**Crystals that contain germanium screened for a target minimum direct gap**

There are 9 crystals that contain germanium to choose from. We look for one with a minimum direct gap of 2.60 eV, within 0.10 eV. The minimum direct gap is calculated with PBE in GPAW, one candidate at a time. The structures used here come from an earlier relaxation with r2SCAN. Each candidate comes with a known mean atomic mass. Here are the values.

| candidate | structure | mean atomic mass (u) |
|---|---|---|
| MgGeO2 | R-3m | 32 |
| SiGeO4 | P2_1 | 27 |
| SrGeTeO6 | P312 | 43 |
| SiGe3 | Imm2 | 61 |
| Zr2TiGeO8 | Cm | 36 |
| Mg2HfGeO6 | R3 | 40 |
| ZrSiGe2O6 | Amm2 | 36 |
| Si3Ge3N8 | Cc | 30 |
| Si3GeO8 | Fmm2 | 24 |

Earlier data on crystals that contain germanium help here. In these, the minimum direct gap is mostly smaller where the mean atomic mass is higher. This tells us which candidate to try.

The first candidate is Si3GeO8. Its minimum direct gap comes out as 4.87 eV. Too high. We move to a higher mean atomic mass and choose Mg2HfGeO6 (40 u). The result is 4.18 eV. The result is above the target. The next candidate should have a higher mean atomic mass. We take SrGeTeO6, whose mean atomic mass is 43 u. It gives 3.47 eV. We are above the target. Next is SiGe3, with a higher mean atomic mass of 61 u. Its result is 0.16 eV. Look at the range of mean atomic mass that the search points to. It runs from 43 u to 61 u. This range follows from the results so far and from the rule that guided the search. None of the remaining candidates lies in it. Of all crystals tried in the four runs, SrGeTeO6 came nearest, at 3.47 eV. So the search ends without finding the wanted crystal.